Finding the share of Sb replaced by As at which CaInSb (R3m) reaches a wanted density

For CaInSb (R3m), we ask which share of Sb replaced by As gives a density of 5.023 g/cm³, with a tolerance of 0.010 g/cm³, and answer it with PET-OMAD-S runs in UPET. Runs can be performed at 0, 25, 50, 75 and 100 %, but not at any intermediate setting.

Our first run is at 25 % and gives 4.974 g/cm³. The result falls short of the target, and with one point the direction is unclear. At 0 % we obtain 5.027 g/cm³. That result meets the target of 5.023 g/cm³ within the tolerance, and we stop after two runs. By interpolation, the setting for exactly 5.023 g/cm³ is close to 1.9 %.